We look for a crystal among 13 crystals of space group Imm2 whose minimum direct gap is 1.474 eV, to within 0.090 eV. Each candidate is calculated separately with r2SCAN, using VASP. Before these calculations, all structures were relaxed with PBE.

The table below lists the mean atomic mass of each candidate, which is already known.

```
candidate   mean atomic mass (u)
B5As3N2                    30.68
ScAlGaN3                   30.61
BaZrAl2O6                  37.85
GaIn4As3P2                 81.57
Al7Sb4P3                   54.92
Mg3TeSeS                   51.92
Pb3TeSeS                  143.37
Si2Sn                      58.29
AlIn2AsP2                  65.58
SrAl2SnO6                  35.63
AlGaInP3                   50.74
Al6InAs6P                  54.09
Al3SbAs2                   58.76
```

The choice is guided by earlier results for crystals of space group Imm2. In those, crystals with a higher mean atomic mass mostly show a smaller minimum direct gap. We start with Mg3TeSeS and obtain a minimum direct gap of 2.602 eV. The result is above the target. We therefore choose a candidate with a higher mean atomic mass, namely AlIn2AsP2 (65.58 u), and obtain 1.334 eV. From a linear estimate through the two most recent results, the target should lie at a mean atomic mass of about 64.07 u. The next candidate is Al3SbAs2, with 58.76 u, and it gives 1.434 eV. This value matches the target of 1.474 eV, so the crystal is the one sought, and we stop here.